Finding the right share of Ga replaced by Al for a chosen lattice parameter c in GaN (wurtzite)

We want the share of Ga replaced by Al at which GaN (wurtzite) has a lattice parameter c of 5.0629 Å, to within 0.0100 Å, and we find it with PBEsol+D3(BJ) calculations in GPAW. The choice is limited to the settings that can actually be calculated, namely 0, 33.3, 66.7, 83.3 and 100 %.

To begin with, a run at 0 % gives 5.2214 Å. The opening run sat at one end of the range of settings, and its value was too high. With only one direction left to explore, we move to 66.7 %, which produces 5.0588 Å. That is within the tolerance, so the search ends here after two runs.